Target: an effective hole mass of 2.16 mₑ, within 0.08 mₑ, among 14 crystals that contain bismuth. Candidates are run one by one with LAK in VASP. The structures used here were relaxed with PBE in advance. The table lists the band gap of every candidate, taken from earlier calculations.

```
candidate    structure  band gap (eV)
BiSbAs2O10         P-1            1.5
ScFeBi2O6           R3            2.1
TaPb2BiS6         C2/m            0.9
Sn2BiSbO7         Imma            2.5
LaAl2BiO6          R32            3.4
Ag6BiSbSe6          R3            1.2
KTi2BiO6          Amm2            3.1
Al3BiO6             R3            3.4
Ag3BiSe3           R3c            1.1
Sn4Bi3SbO14       R-3m            2.7
InCu2BiO4         P2/m            1.7
Na2BiSbO4           P1            1.7
VBi2SbO8           I-4            2.8
ScBBi2O6            R3            3.4
```

Earlier results for crystals that contain bismuth show that those with a larger band gap mostly have a larger effective hole mass. This guides the choice here.

1. For ScFeBi2O6, the first candidate, the result is 1.69 mₑ.
2. The result falls short, so the search moves to a larger band gap: Sn2BiSbO7 (2.5 eV) yields 2.21 mₑ.

This is the crystal that was sought, and the search ends.